Which of 13 crystals that contain lutetium has a transverse speed of sound of 3.75 km/s, within 0.07 km/s? Runs with SevenNet-l3i5 in SevenNet test one candidate at a time.

The mean nearest-neighbour distance of every candidate is known from earlier calculations:

| candidate | mean nearest-neighbour distance (Å) |
|---|---|
| Lu2YAlN4 (R3m) | 2.30 |
| CsLuSeS (P2_1/m) | 2.94 |
| Lu4Zn2CuIr (R-3m) | 2.94 |
| La2LuAlO6 (R-3) | 2.06 |
| LaLuY2O6 (Pm) | 2.28 |
| Lu2Sn2O7 (C2/m) | 2.01 |
| LuNbSi2O8 (I-4m2) | 1.73 |
| Lu2AlGaB8 (Amm2) | 1.97 |
| LuGa2InO6 (P-3m1) | 2.01 |
| LuN (rock salt) | 2.38 |
| LaLuMgGe2 (Cmmm) | 2.81 |
| LuNbSiGeO8 (I-4m2) | 1.77 |
| LuGaB4 (Cmmm) | 1.97 |

Earlier data on crystals that contain lutetium: mean nearest-neighbour distance and transverse speed of sound mostly move in opposite directions. So a larger mean nearest-neighbour distance points to a lower transverse speed of sound. This guides the selection. The first candidate, Lu2YAlN4, gives 3.24 km/s. The last result is too low, so the search moves to a smaller mean nearest-neighbour distance. Lu2Sn2O7 (2.01 Å) gives 2.33 km/s. The result for Lu2Sn2O7 moved away from the target. This goes against the rule of thumb. So the mean nearest-neighbour distance is not all that counts. The search goes on. Since the result is below the target, I picked LuNbSiGeO8, with a smaller mean nearest-neighbour distance of 1.77 Å, and got 3.80 km/s. It matches 3.75 km/s within the tolerance. The search ends with this crystal.